Which biaxial strain in the (110) plane brings the maximum zone-centre phonon frequency without LO shift of Al2NiCu (P4/mmm) to 325.07 cm⁻¹, within 4.00 cm⁻¹? Calculations with MACE-MPA-0, done in MACE, settle this. Calculations can be done at -4.5, -3, -1.5 and 0 % and at no other setting.

Run 1 is at -1.5 %. It gives 349.64 cm⁻¹. The result lies above the target. A second run at 0 % is needed to find the direction. It gives 327.52 cm⁻¹. This lies within the tolerance. The search is complete after two runs.